Aim of this experiment: find the biaxial strain in the (001) plane that brings the density of BaSrW2O8 (I-4) to 6.34 g/cm³ (tolerance 0.01 g/cm³). Method: PBEsol, as implemented in VASP 6.6.1. No settings other than 0, +0.75, +1.5 and +2.25 % can be used for a run.

At +1.5 %, the first calculation gives 6.29 g/cm³.

Known from physics: stretching a crystal usually lowers its density. With the current value too low, the search moves to +0.75 % and obtains 6.34 g/cm³. Since this value is within the tolerance, we stop here, after two runs.